At which strain along [11-20] under uniaxial stress does the volume per atom of Si2GeSn (P3m1) come to 24.820 Å³, within 0.020 Å³? To answer this, GFN1-xTB calculations are run in tblite at several settings. The set of settings for which runs can be carried out is fixed to -1.6, -0.8, 0, +0.8 and +1.6 %.

The search starts at 0 %, where the result is 24.909 Å³. The next setting follows from the fact that stretching a crystal usually gives it more volume. Since the value so far is too high, the run is made at -1.6 %, and the result is 24.744 Å³. A linear estimate from the last two results places the target near -0.86 %. The next run is therefore at -0.8 %, the closest setting available, and it gives 24.827 Å³. That is close enough to the target of 24.820 Å³, and the search stops after three runs.